Which of 14 crystals that contain copper has an elastic constant C11 of 115.7 GPa, to within 10.0 GPa? Calculations with SevenNet-l3i5 in SevenNet, one candidate at a time, answer this. We already have the volumes per atom of all the candidates from earlier work:

\begin{tabular}{lrr}
\hline
candidate & structure & volume per atom (Å³) \\
\hline
CoCuAgIr & P3m1 & 13.96 \\
Zn5CuO6 & P-4m2 & 12.30 \\
ZnCuTe2 & P3m1 & 27.41 \\
NaCuAs & P6\_3/mmc & 20.73 \\
CuCl & wurtzite & 19.69 \\
AlInCu2Te4 & I-4 & 29.55 \\
Al2CuHgO4 & P-6m2 & 11.62 \\
TaCuIr2 & P4/mmm & 14.77 \\
Al2Cu2Rh & R3m & 13.81 \\
Al3CuAg & P3m1 & 16.72 \\
Al3Ni2Cu3Pd4 & P3m1 & 13.39 \\
Cu2AuSn & Heusler & 16.19 \\
Cu2AgSn & Heusler & 16.20 \\
KCuF2 & P4/mmm & 15.88 \\
\hline
\end{tabular}

Among crystals that contain copper, a larger volume per atom has mostly gone with a lower elastic constant C11 in earlier results. We use this to choose the next candidate.

Starting with ZnCuTe2, the result is 57.6 GPa. The result is too low. Choosing a smaller volume per atom, we take NaCuAs, whose volume per atom is 20.73 Å³, and get 95.8 GPa. The last two results, taken on a straight line, reach the target at a volume per atom of approximately 17.25 Å³. The candidate closest to this value is Al3CuAg (16.72 Å³), for which the result is 120.4 GPa. This is the crystal we were looking for, so the search ends here.